At which biaxial strain in the (001) plane does GaAgHg2Te4 (I-42m) reach a volume per atom of 32.507 Å³, within 0.030 Å³? This is determined by calculations with HSE06 in VASP 6.6.1. The data set contains runs at -2.25, -1.5, -0.75 and 0 % and at no other settings.

Run 1: 0 %, result 33.076 Å³.

−0.75 % is chosen next. The value so far is too high, and stretching a crystal usually gives it more volume. The run with −0.75 % gives 32.901 Å³.

Fitting a straight line to the last two results puts the target near −2.44 %. The run at −2.25 %, the closest available setting, gives 32.519 Å³.

The result matches 32.507 Å³ within the tolerance. The search ends after three runs.